We looked for the share of In replaced by Ga that brings the mean nearest-neighbour distance of In4AsP3 (Amm2) to 2.3774 Å (tolerance 0.0100 Å), calculating with PET-MAD-S 1.6 in UPET 0.3.1. We can carry out calculations at 0, 25, 50, 75 and 100 %, and at no other settings.

At 25 % the result is 2.4766 Å. The value lies above the target, so a second point at 50 % was calculated to fix the direction. It gives 2.4377 Å. A straight line through the last two runs reaches the target at about 89 %. The nearest available setting is 100 %, which gives 2.3705 Å. That is within the tolerance of the target, so the search stops here.